At which shear strain between [110] and [001] does the mean nearest-neighbour distance of Mn2CoAu (P4/mmm) come to 2.53 Å, within 0.01 Å? We answer this with CHGNet 0.3.0 calculations in the chgnet package. Runs are possible only at 0, +1.8, +3.6 and +5.4 %.

At 0 %, the first run gives 2.58 Å. Since the first run, at an extreme setting, came out too high, settings on only one side are left. Next: +3.6 %, giving 2.53 Å. The result meets the target of 2.53 Å within tolerance, and the search is complete.